This section finds the biaxial strain in the (0001) plane that gives Se (P3_121) a density of 5.39 g/cm³, within 0.01 g/cm³. All runs used PBE+D3(BJ) as implemented in VASP 6.6.1. Only -0.75, 0, +0.75 and +1.5 % are available as settings for the runs.

At 0 %, the result is 5.37 g/cm³. It is known that stretching a crystal usually lowers its density. The result so far was too low, so the next setting was −0.75 %. This gave 5.43 g/cm³. Neither −0.75 % nor 0 % gives a result within the tolerance, although the two settings are neighbours and the target of 5.39 g/cm³ lies between their results. The best result is 5.37 g/cm³, for 0 %. A straight line through both results reaches the target at roughly −0.25 %.